The aim here is to find, among 11 films with (111) faces, one with a surface energy of 0.6 J/m² to within 0.1 J/m². Each candidate is calculated in turn using PET-OMat-S in UPET.

For reference, the following table lists the mean nearest-neighbour distance of each candidate, taken from earlier calculations.

| candidate | crystal structure | film | mean nearest-neighbour distance (Å) |
|---|---|---|---|
| YPb3(111) | Cu3Au type | 8.5 Å | 3.2801 |
| Ag(111) | fcc | 21.5 Å | 2.9296 |
| Ti(111) | fcc | 19.0 Å | 2.8539 |
| AgSn2(111) | fluorite | 3.9 Å | 2.8926 |
| ScPd3(111) | Cu3Au type | 4.6 Å | 2.6960 |
| PdPt3(111) | Cu3Au type | 6.9 Å | 2.7816 |
| Co3Ag(111) | Cu3Au type | 6.4 Å | 2.4616 |
| Mn3Ge(111) | Cu3Au type | 6.2 Å | 2.5576 |
| GaFe3(111) | Cu3Au type | 8.3 Å | 2.5260 |
| Sn(111) | fcc | 5.6 Å | 3.2146 |
| Ni3Si(111) | Cu3Au type | 4.0 Å | 2.4291 |

Earlier results for films with (111) faces show that those with a larger mean nearest-neighbour distance mostly have a lower surface energy, which helps guide the choice here.

First up is Mn3Ge(111), which gives 1.7 J/m².

With the result above the target, we try Ag(111), whose mean nearest-neighbour distance of 2.9296 Å is larger. Its result is 0.7 J/m².

So this crystal is the one sought, found in two runs.